### Matching a target volume per atom within crystals that contain hafnium

Among 12 crystals that contain hafnium, we searched for one with a volume per atom of 15.6 Å³, within 0.4 Å³, calculating the volume per atom with PBE in GPAW 26.7.0 for one candidate at a time.

The mean atomic mass, already known for every candidate, is listed in the following table.

| candidate | mean atomic mass (u) |
|---|---|
| HfGe2N4 (Pm) | 54.3 |
| ZrHf7C8 (C2/m) | 89.8 |
| Ba2ZrHfO6 (P4/mmm) | 64.0 |
| HfVGa4 (Pmmm) | 84.7 |
| HfS2 (fluorite) | 80.9 |
| Hf2SN (Pmm2) | 100.8 |
| HfVGe2 (P4/mmm) | 93.7 |
| BaHfAl2O6 (P4/mmm) | 46.6 |
| Hf3W3Bi2 (R32) | 188.1 |
| HfSiO4 (I4_1/a) | 45.1 |
| Ba2HfCrO6 (P4/mmm) | 60.1 |
| HfIrSi2 (Pmn2_1) | 106.7 |

Candidates were chosen according to earlier findings for crystals that contain hafnium, in which a higher mean atomic mass mostly accompanied a larger volume per atom.

For Hf2SN, calculated first, the volume per atom came out as 14.8 Å³. Since the value fell short of the target, the next candidate was chosen with a higher mean atomic mass. The calculation for HfIrSi2 (106.7 u) yielded 15.5 Å³. This crystal was therefore identified as the one sought, and the search ended after two runs.